Looking through crystals that contain iridium for a given volume per atom

Which of these 12 crystals that contain iridium has a volume per atom of 16.00 Å³, within 0.20 Å³? I answered this with optB86b-vdW calculations in VASP, one candidate after another.

Below are the candidates with their known mean atomic mass.

```
candidate,mean atomic mass (u)
Pd3IrSi4 (Pm),78
IrGe (Pnma),132
IrRu (C2/m),147
LaIr3Ge2 (P6/mmm),143
ScIr3 (Cu3Au type),155
Li2InIr (F-43m),80
CoIr2Si6 (P-3m1),68
YIr2 (cubic Laves),158
Pt3IrSi4 (Pm),111
SrIr2 (cubic Laves),157
LaIr2 (cubic Laves),174
SrGa2Ir3 (P6/mmm),134
```

For crystals that contain iridium, earlier results suggest that the volume per atom is mostly larger when the mean atomic mass is higher. I pick the next candidate with this in mind.

The first candidate is SrGa2Ir3, and its volume per atom comes out as 17.81 Å³.

That is too high, so I take a crystal with a lower mean atomic mass: Li2InIr, with 80 u. It gives 15.51 Å³.

To bring the value up I go to a higher mean atomic mass: Pt3IrSi4 at 111 u gives 14.97 Å³.

With Pt3IrSi4 the value went the wrong way, contrary to the rule of thumb. The mean atomic mass alone does not decide it, and I go on. To bring the value up I go to a higher mean atomic mass: IrGe at 132 u gives 15.96 Å³.

So this is the one, found after four runs.